The question is this. At which pressure does the lattice parameter c of NaInCl4 (R-3m) reach 20.05 Å, within 0.06 Å? We answer it with calculations using PBE+D3(BJ) in CP2K. The choice is restricted. Runs are possible at 0, 1.5, 3 and 4.5 GPa, and not at values in between.

A first calculation at 0 GPa gives 20.42 Å. Here the result is too high. Since pressure usually shortens the lattice parameters, we can tell where to look rather than guess. The next run uses 1.5 GPa, and it yields 20.01 Å.

This meets the target of 20.05 Å within the tolerance. The search took two runs. Between the runs, an interpolation places exactly 20.05 Å at about 1.35 GPa.